The biaxial strain in the (001) plane needed for a set minimum direct gap of WMoO6 (Pm)

Which biaxial strain in the (001) plane brings the minimum direct gap of WMoO6 (Pm) to 2.55 eV within 0.02 eV? rev-vdW-DF2 runs in VASP decide it. Choice of setting is restricted to 0, +1.2, +2.4 and +3.6 %.

First run at 0 %: 2.30 eV. With the first run at an end of the range and its value too low, only one direction is left. Running +1.2 % gives 2.46 eV. By a linear estimate the target lies at about +1.9 %. Next run at +2.4 %, the nearest setting: 2.56 eV. This lies within tolerance. No further runs are needed.

Below is every run from this text, in run order.

```
strain (%)  minimum direct gap (eV)
0                              2.30
1.2                            2.46
2.4                            2.56
```